Band gap of SrTiO3 (cubic perovskite) as a function of biaxial strain in the (001) plane

Sought: the biaxial strain in the (001) plane that gives SrTiO3 (cubic perovskite) a band gap of 3.121 eV ± 0.005 eV. Method: G0W0@PBE. Program: VASP. The crystal structures were relaxed beforehand with PBE. Calculations are available only at 0, +0.5, +1 and +1.5 %.

The search begins at 0 % with a result of 3.188 eV.
Run 1 was placed at a boundary setting and returned a value above the target. All remaining candidates lie on one side of it. The next run, at +0.5 %, returned 3.146 eV.
By a linear estimate from the two latest runs, the target lies at about +0.80 %. The run is made at +1 %, the nearest possible setting, and gives 3.118 eV.
This is within the tolerance of the target, and the search ends.